The aim is to find the uniaxial strain along z at which KCl (rock salt) attains a pressure of −0.32 GPa, to within 0.03 GPa. Calculations with PBEsol in the unnamed plane-wave code provide the answer. Only the settings -3, -2.5, -2, -1.5, -1, +0.5, +1, +1.5, +2, +2.5 and +3 % enter the calculations, so the answer must come from among them.

The first run, at −3 %, gives 0.68 GPa. The value so far is too high. Since stretching a crystal lowers the pressure in it, the search moves to −2 %, which gives 0.43 GPa.

Drawing a straight line through the two latest results puts the target near +1.00 %. At +1 %, the closest setting on offer, the result is −0.16 GPa. The linear estimate from the last two runs points to about +1.81 %. We run the nearest available setting, +2 %, and obtain −0.32 GPa. This is within the tolerance of the target value, so the search ends.

The following table collects each run in turn, from first to last.

```
strain (%)	pressure (GPa)
-3	0.68
-2	0.43
1	-0.16
2	-0.32
```